The aim is to find, among 12 barium-doped crystals, one with a change in volume per atom of -1.520 % (tolerance 0.200 %). Each candidate is calculated in turn with r2SCAN in VASP 6.6.1.

Earlier calculations give the distance to the site's neighbours of each candidate:

| candidate | crystal structure | defect | mean distance to neighbours (Å) |
|---|---|---|---|
| LaCrO3 | R-3c | Ba-doped, cell of 40 atoms | 2.77 |
| LiTaO3 | R3c | Ba-doped, cell of 40 atoms | 2.46 |
| KCu4Se3 | P4/mmm | Ba-doped, cell of 32 atoms | 3.40 |
| Sr4Te3S | Pm-3m | Ba-doped, cell of 32 atoms | 3.36 |
| K3Nb3B2O12 | P31m | Ba-doped, cell of 40 atoms | 3.05 |
| YNbNi2Sn2 | R3m | Ba-doped, cell of 24 atoms | 3.14 |
| RbYS2 | R-3m | Ba-doped, cell of 28 atoms | 3.22 |
| CsRbH2 | P4/mmm | Ba-doped, cell of 32 atoms | 2.91 |
| SrSi2 | P4_132 | Ba-doped, cell of 48 atoms | 3.33 |
| SrCl2 | fluorite | Ba-doped, cell of 24 atoms | 3.13 |
| LaYAl2O6 | R32 | Ba-doped, cell of 40 atoms | 2.58 |
| NaFeO2 | C2/m | Ba-doped, cell of 32 atoms | 2.51 |

The choice is guided by earlier results for barium-doped crystals: where the distance to the site's neighbours is larger, the change in volume per atom is mostly smaller.

1. Starting with Ba-doped K3Nb3B2O12, the change in volume per atom comes out as -0.145 %.
2. Above the target, hence Ba-doped RbYS2 next, whose distance to the site's neighbours of 3.22 Å is larger. Result: -1.457 %.

This lies close enough to the target of -1.520 %, which makes this crystal the answer.